To find out which share of Zn replaced by Mg brought the volume per atom of Zn5HgSe2S4 (Cm) to 24.4 Å³ (within 0.1 Å³), I did a series of calculations in the unnamed code with PBE. Runs were possible at 0, 20, 60, 80 and 100 % and at no other settings.

My first run was at 0 %. It gave 22.3 Å³. The result from the first run, made at an end setting, was too low. Because no setting existed past that end, the search could only continue in one direction, and 60 % gave 23.8 Å³. From a linear estimate based on the last two runs, the target lay at about 84 %. I used 80 %, the nearest setting available, and got 24.4 Å³. That matched the target of 24.4 Å³ within the tolerance, so I stopped.

Here are all the runs described above, in the order I ran them:

```
share replaced (%)  volume per atom (Å³)
0                                   22.3
60                                  23.8
80                                  24.4
```